**A crystal with a set mean nearest-neighbour distance among crystals of three elements**

The aim is to find, among 14 crystals of three elements, one with a mean nearest-neighbour distance of 3.279 Å, within 0.040 Å. Candidates are calculated one by one with PBE in VASP 6.6.1. For guidance, the mean atomic mass of each candidate is given here.

| candidate | mean atomic mass (u) |
|---|---|
| CoAgRu2 (Pmmm) | 92.2 |
| Ta3Al3C5 (P6_3/mmc) | 62.2 |
| HfTiS4 (I-4m2) | 59.1 |
| LaHgTe2 (R-3m) | 148.7 |
| ZrGe2Sn (P-4m2) | 88.8 |
| GePbC14 (Imm2) | 28.0 |
| TaNbBi2 (Imm2) | 173.0 |
| ZrTi3B8 (P6/mmm) | 26.8 |
| SrMg2N2 (P-3m1) | 32.8 |
| Al4WMo (F222) | 64.6 |
| Ti3WSi4 (Pmm2) | 55.0 |
| ZnInAg6 (P4/mmm) | 103.4 |
| ScInSe3 (P6_3/mmc) | 79.3 |
| Rb2TiF6 (P-3m1) | 37.0 |

For crystals of three elements, earlier results show mean atomic mass and mean nearest-neighbour distance mostly rising together. A higher mean atomic mass therefore points to a larger mean nearest-neighbour distance. The first candidate is Rb2TiF6, with a mean nearest-neighbour distance of 2.153 Å. Since the result lies below the target, LaHgTe2 comes next, with a higher mean atomic mass of 148.7 u. Its value is 3.264 Å. That matches the target of 3.279 Å, so this is the crystal sought. The search ends after two runs.